Which of 9 crystals that contain nitrogen reaches a mean nearest-neighbour distance of 2.1372 Å, within 0.0100 Å? Each candidate is calculated in turn with PBE in SIESTA 5.4.2.

The mean atomic mass of each candidate is already known and is listed below.

| candidate | mean atomic mass (u) |
|---|---|
| TiCrN (Cmmm) | 38.0 |
| Al2GaAs2N (P3m1) | 47.9 |
| In4CN3 (Pm-3m) | 64.2 |
| Hf3Nb5C5N3 (Amm2) | 68.9 |
| Mg2BiSbN4 (I-4m2) | 54.4 |
| Cr2WMoN4 (P-3m1) | 55.0 |
| GaIn5N6 (P3m1) | 60.7 |
| AlGa5N6 (Cm) | 38.3 |
| InN (zinc blende) | 64.4 |

Since earlier results for crystals that contain nitrogen mostly pair a higher mean atomic mass with a larger mean nearest-neighbour distance, the search is steered accordingly.

Starting with Cr2WMoN4, the result is 2.0780 Å.

This result is too low, so a crystal with a higher mean atomic mass is taken next: In4CN3, with a mean atomic mass of 64.2 u. It gives 2.3870 Å.

Since the result lies above the target, the next candidate should have a lower mean atomic mass. The choice is GaIn5N6 (60.7 u), giving 2.1373 Å.

This crystal matches the target, and the search ends here.